For TiRu (CsCl type) I looked for the pressure that gives a lattice parameter a of 3.0424 Å, accepting a deviation of up to 0.0010 Å. The calculations were done with PBEsol in the unnamed plane-wave code. The settings open to me are 0, 1.5, 3 and 4.5 GPa. Nothing in between can be run.

My first setting was 0 GPa, which gives 3.0462 Å.
It is known that pressure usually shortens the lattice parameters. The value I have is too high, so I stepped to 1.5 GPa on the appropriate side and obtained 3.0398 Å.
I found no setting that works. 0 GPa and 1.5 GPa are adjacent settings whose results bracket 3.0424 Å, yet both miss it by more than the tolerance. The nearer one is 1.5 GPa, at 3.0398 Å. Linear interpolation puts the target at roughly 0.9 GPa.